This search looked among 14 crystals of space group C2/m for one with a band gap of 5.04 eV, within 0.20 eV, calculating one candidate after another with mBJ in VASP 6.6.1. The structures used here came from an earlier relaxation with PBEsol.

Each candidate's mean atomic mass, known beforehand, is given in the table below.

```
candidate  mean atomic mass (u)
HfSiO4                    45.10
Cd4SiSnO8                 51.74
RbTaO3                    62.88
ScAlInN3                  38.13
Y2SiGeO7                  35.50
Y6ScAlN8                  44.84
Pb7Se5S2                 136.38
TiGe3O8                   32.81
HfGe3O8                   43.70
ScAl5N6                   21.99
Li2MgGeO4                 21.85
ZrGe3O8                   36.43
K4AgAuAs2                 76.38
Mg3ZnO4                   25.29
```

The candidates were ordered using earlier results for crystals of space group C2/m: in those, a higher mean atomic mass mostly meant a smaller band gap.

The search began with Y2SiGeO7, which gave 6.68 eV. Since the value exceeded the target, RbTaO3, with its higher mean atomic mass of 62.88 u, was taken next, giving 4.89 eV. This crystal met the target within the tolerance, so the search ended here.